**Determination of the biaxial strain in the (100) plane at which TiNb2N3 (Immm) attains a prescribed strain normal to the plane**

The following question is considered: at which biaxial strain in the (100) plane is a strain normal to the plane of 1.73 % obtained for TiNb2N3 (Immm), within 0.30 %? It is answered by calculations with r2SCAN+D3(BJ) in the unnamed plane-wave code. The settings open to calculation are restricted to -3, -1.5, +1.5 and +3 %.

The search is begun at −1.5 %, where 1.25 % is obtained.

The value obtained so far is too low. Since a crystal that is stretched in a plane usually gets thinner across it, the next run is made at −3 %, which gives 2.58 %. No setting meets the tolerance. The settings −3 % and −1.5 % are neighbours, and their results enclose the target of 1.73 % without either coming close enough. Of the two, −1.5 % comes closest, giving 1.25 %. Interpolating linearly between them, the target would be reached at about −2.0 %.